Strain along [001] under uniaxial stress as a means of setting the volume per atom of Ba2GeO4 (I4/mmm)

This study identifies, by calculation, the strain along [001] under uniaxial stress required for the volume per atom of Ba2GeO4 (I4/mmm) to equal 14.615 Å³ within 0.010 Å³. All runs use HISS as implemented in the unnamed plane-wave code. The search is restricted to the discrete settings -1, 0, +1 and +2 %.

Starting at 0 %, we obtain 14.547 Å³. The result to date is too low. It is established that stretching a crystal usually gives it more volume, so the search continues with +1 %, for which a value of 14.620 Å³ is obtained. The result agrees with 14.615 Å³ to within the tolerance, so the search ends here, after two runs in total.